**Finding the share of Cl replaced by I that gives KCl (rock salt) a target lattice parameter a**

Calculations with AM05 in SIESTA are used to find out at which share of Cl replaced by I the lattice parameter a of KCl (rock salt) equals 7.166 Å, to within 0.040 Å. The set of settings for which runs can be carried out is fixed to 0, 25, 50, 75 and 100 %.

Starting at 0 %, the calculation returns 6.363 Å. Because the first run was made at an extreme setting and came out too low, every remaining choice lies on one side of it. The workflow therefore moves to 50 %, and this run returns 6.825 Å. The change was in the right direction but too small. Moving further, to 75 %, gives 6.997 Å. A straight line through the last two runs reaches the target at about 100 %. The nearest available setting is 100 %, which gives 7.146 Å. With this result inside the tolerance, the workflow stops, having used four runs in total.